## Matching a target formation energy within a set of crystals that contain zinc

The target is a formation energy of -0.6699 eV/atom ± 0.0500 eV/atom. Among 10 crystals that contain zinc, candidates are calculated one by one using PBEsol (VASP). The following table lists the known mean atomic mass of each candidate.

```json
[
  {"candidate": "TiMnZnPb", "structure": "Pmm2", "mean atomic mass (u)": 93.85},
  {"candidate": "MgZn4O5", "structure": "P6_3mc", "mean atomic mass (u)": 36.58},
  {"candidate": "CsZn4Sb2As", "structure": "P4/mmm", "mean atomic mass (u)": 89.11},
  {"candidate": "HfTiZnPd", "structure": "P4/mmm", "mean atomic mass (u)": 99.54},
  {"candidate": "K4ZnHgCl8", "structure": "Pm", "mean atomic mass (u)": 50.43},
  {"candidate": "Zn2AlPN4", "structure": "I-4", "mean atomic mass (u)": 30.59},
  {"candidate": "Ti6ZnSn", "structure": "P-6m2", "mean atomic mass (u)": 58.91},
  {"candidate": "MgHf2ZnAl8N12", "structure": "Cm", "mean atomic mass (u)": 34.61},
  {"candidate": "Zn2GaAgS4", "structure": "Aem2", "mean atomic mass (u)": 54.57},
  {"candidate": "Zn3CdO4", "structure": "Amm2", "mean atomic mass (u)": 46.57}
]
```

For crystals that contain zinc, a higher formation energy is mostly found together with a higher mean atomic mass, according to earlier results. Candidates are chosen accordingly. The search starts with K4ZnHgCl8: -1.5402 eV/atom. The last value lies below the target. Moving to a higher mean atomic mass, CsZn4Sb2As (89.11 u) is calculated, and -0.1713 eV/atom is obtained. The next candidate, Ti6ZnSn, has a lower mean atomic mass of 58.91 u, chosen because the last result was too high. Its result is -0.2301 eV/atom. Since the result is too high, the next candidate has a lower mean atomic mass. Zn2GaAgS4, with 54.57 u, gives -0.6415 eV/atom. With this result, the crystal matching the target of -0.6699 eV/atom is found.